Using Quantum ESPRESSO 7.5 with PBE, we calculate the minimum direct gap of 10 films that contain germanium one by one until one comes to 2.21 eV, within 0.07 eV.

Earlier calculations already provide the mean nearest-neighbour distance for every candidate, listed here.

```
candidate        crystal structure    film  mean nearest-neighbour distance (Å)
SiGeO4(110)                 C222_1  10.2 Å                               1.6671
BeGeAsP(11-20)                 R3m   3.8 Å                               2.1959
Li2WGeO6(11-20)                R-3  10.1 Å                               1.8458
Ge2SiN4(010)                P2_1/m   4.6 Å                               1.7427
CdGeN2(11-20)                  R3m   5.0 Å                               1.9051
SiGeN2O(010)                    Cc   8.6 Å                               1.6935
GeO2(100)                   rutile  20.1 Å                               1.8855
MgGeN2(100)                 Pna2_1  13.9 Å                               1.8913
Si4GeC3(010)                    Cm   8.1 Å                               1.9244
Mg6SiGe2(100)                 Immm   4.5 Å                               2.7010
```

Among films that contain germanium, a larger mean nearest-neighbour distance has mostly gone with a smaller minimum direct gap in earlier results, and the search uses this as a guide.

The first candidate is Mg6SiGe2(100), and its minimum direct gap comes out as 0.36 eV.

Too low. The next choice is BeGeAsP(11-20), whose mean nearest-neighbour distance of 2.1959 Å is smaller, and its result is 1.44 eV.

Linear estimate from the last two results: a mean nearest-neighbour distance of about 1.8358 Å. The nearest remaining candidate, Li2WGeO6(11-20) at 1.8458 Å, gives 2.20 eV.

That meets the target of 2.21 eV within the tolerance. The search ends here, after three runs.